## Finding the pressure at which In4Se3S (R3m) reaches a given volume per atom

At which pressure does In4Se3S (R3m) have a volume per atom of 28.559 Å³, within 0.100 Å³? The calculations below, done with PBE+D3(BJ) in VASP 6.6.1, answer this. Settings other than 0, 1, 2 and 4 GPa cannot be run.

The first setting is 2 GPa. The result is 26.950 Å³. The value so far is too low. Since pressure lowers the volume per atom, the next run was 1 GPa, which gave 27.648 Å³. Drawing a straight line through the last two results puts the target near −0.3 GPa. I ran the nearest setting, 0 GPa, and got 28.538 Å³. This lies within the tolerance of the target, which ends the search.